This search looks for the biaxial strain in the (010) plane that brings the mean nearest-neighbour distance of Si4Ge6SnPb (Pm) to 2.3673 Å, with a tolerance of 0.0030 Å, using r2SCAN calculations run in VASP. The available settings for this search are -4.5, -3, -1.5 and 0 %, so the answer has to be taken from these alone.

The first run, at 0 %, gives 2.4268 Å. Because stretching a crystal usually moves its atoms apart, a result that is too high tells us which side of the range to try next. We therefore choose -1.5 % and obtain 2.4032 Å.

The change was in the right direction but too small, so we go on to -4.5 % and obtain 2.3658 Å. The search is therefore complete after three runs.